Search over thickness of a film with (10-10) faces for a given work function of TaNb2N3 (R32)

This search varies the thickness of a film with (10-10) faces for TaNb2N3 (R32). The target work function is 3.520 eV, within 0.010 eV. Each run is a calculation with PBE in SIESTA. Calculations can be done at 4.4, 5.9, 7.4 and 8.9 Å and at no other setting.

The first run, at 5.9 Å, gives 3.690 eV. The result lies above the target. A second run at 4.4 Å is needed to find the direction. It gives 3.514 eV. This matches 3.520 eV within the tolerance. The search stops after two runs.